Target: a lattice parameter a of 3.153 Å for GaInN2 (R-3m), within 0.004 Å. The pressure is varied, and each run is calculated with MACE-MPA-0 in MACE. Calculations are available only at 0, 4, 8 and 16 GPa.

A first run at 0 GPa gives 3.172 Å.
Because pressure usually shortens the lattice parameters, a value that is too high points to the next setting, 8 GPa. It gives 3.130 Å.
Fitting a straight line to the last two runs puts the target near 3.6 GPa. At 4 GPa, the nearest available setting, the result is 3.150 Å.
This is within tolerance of the target, 3.153 Å, and the search ends after three runs.

The table lists every run above in the order carried out.

```
pressure (GPa),a (Å)
0,3.172
8,3.130
4,3.150
```